## Picking from crystals of space group R3 by mean nearest-neighbour distance

Which of these 9 crystals of space group R3 reaches a mean nearest-neighbour distance of 2.358 Å within 0.020 Å? Running them in turn with MACE-MPA-0 in MACE.

Each candidate's mean atomic mass is already available. Here it is.

```
candidate   mean atomic mass (u)
Cd3Se2S                     87.9
Al3FeO6                     23.3
LuY2ScO6                    49.4
Li2TaNbSe6                  76.2
ZnCd5S6                     68.3
Ga8AsP7                     53.1
MgHgSi2S6                   47.3
Zn3TeO6                     42.0
Y2Ti4O9                     34.2
```

Earlier results on crystals of space group R3: mean atomic mass and mean nearest-neighbour distance mostly rise together. A higher mean atomic mass usually means a larger mean nearest-neighbour distance. This guides which candidate to try. First candidate: Li2TaNbSe6. Mean nearest-neighbour distance: 2.509 Å. Over target, so lower mean atomic mass next. Candidate ZnCd5S6, mean atomic mass 68.3 u. Result: 2.482 Å. Linear estimate for mean atomic mass: 32.0 u. Y2Ti4O9 is closest among those left, with 34.2 u. Value 2.038 Å. Linear estimate: mean atomic mass near 58.8 u. Nearest remaining candidate is Ga8AsP7, at 53.1 u. Got 2.364 Å. This is the one. We stop here.